### Tuning the volume per atom of Ba3Nb2O8 (R-3m) by strain along [1-100] under uniaxial stress

Calculations with PBE, carried out in GPAW 26.7.0, are used to find the strain along [1-100] under uniaxial stress at which Ba3Nb2O8 (R-3m) has a volume per atom of 17.964 Å³, to within 0.030 Å³. At settings other than 0, +1.5, +3 and +4.5 %, no runs could be done.

At +1.5 %, the first calculation yields 18.045 Å³.

The current result is too high, and stretching a crystal usually gives it more volume. This fixes the side on which the next setting is chosen. At 0 % the calculation gives 17.920 Å³. The target of 17.964 Å³ falls between the results for 0 % and +1.5 %, two adjacent settings, and outside the tolerance of both. The result for 0 %, 17.920 Å³, is the closer. Connecting the two results by a straight line gives about +0.5 % as the point where the target is reached.